Finding a crystal with a chosen formation energy among crystals of space group R3m that contain nitrogen

Which of 14 crystals of space group R3m that contain nitrogen has a formation energy of -1.0823 eV/atom, within 0.0700 eV/atom? We calculate the formation energy with PBEsol in VASP, one candidate at a time.

Earlier calculations provide the volume per atom of every candidate, as listed here.

```
candidate    volume per atom (Å³)
Al2PN                       14.96
Y2Al2GaN5                   13.44
Al2In5Sb2N5                 18.07
Ga2PN                       15.54
B5As2N3                      8.79
InBPN                       13.74
In2PN                       20.15
Zr2HfNb2N5                  11.16
Al5AsP2N2                   16.50
TaWCN                       10.67
HfTi6C2N5                    9.79
YSc2InN4                    12.30
HgSnN2                      16.25
GaAuBrN                     17.41
```

Earlier results for crystals of space group R3m that contain nitrogen show that those with a larger volume per atom mostly have a higher formation energy as well. We use this to guide the choice among the candidates.

We begin with HgSnN2, which gives 0.5768 eV/atom. The result is above the target. We therefore move to a smaller volume per atom and try HfTi6C2N5 (9.79 Å³), which gives -1.6585 eV/atom. A linear estimate from the last two results suggests a volume per atom of roughly 11.46 Å³. Zr2HfNb2N5, with 11.16 Å³, is the nearest candidate left, and its result is -1.6826 eV/atom. Zr2HfNb2N5 did not behave as the rule of thumb suggested: its result moved away from the target. So the volume per atom is not the whole story, and we keep searching. We are too low, which points to a crystal with a larger volume per atom. With 13.74 Å³, InBPN fits, and it gives -0.2261 eV/atom. A straight line through the last two results puts the target at a volume per atom of about 12.22 Å³. Of the candidates left, YSc2InN4 comes nearest (12.30 Å³), and it gives -1.4400 eV/atom. Drawing a straight line through the last two results, we expect the target near a volume per atom of 12.72 Å³. The closest remaining candidate is Y2Al2GaN5, at 13.44 Å³, which gives -1.1257 eV/atom. This is the crystal we were looking for.